The task is to find, among 8 crystals that contain zirconium, one with a formation energy of -3.5205 eV/atom ± 0.0800 eV/atom. Candidates are calculated one after another with MACE-MPA-0+D3(BJ) in MACE.

Earlier calculations give the volume per atom for every candidate, as the following table shows.

```
candidate  structure  volume per atom (Å³)
ZrO2        fluorite                11.253
Mg4ZrTiO8       C2/m                11.377
ZrAsBr          P3m1                25.533
ZrSi2SnO8       P3m1                22.512
ZrTiPb2O6       Pmm2                14.025
Zr3HfSe8       P-4m2                23.199
LaZrNO2         Pmma                14.387
Zr2Se3S         P3m1                23.972
```

Among crystals that contain zirconium, a larger volume per atom has mostly gone together with a higher formation energy in earlier results. The search uses this as a guide.

We start with Zr2Se3S. Its formation energy comes out as -1.4252 eV/atom.

Since the value is too high, the next crystal should have a smaller volume per atom. The choice is ZrO2, at 11.253 Å³, and it yields -3.5314 eV/atom.

The result matches the target of -3.5205 eV/atom within the tolerance, and this crystal is the one sought. The search ends after two runs.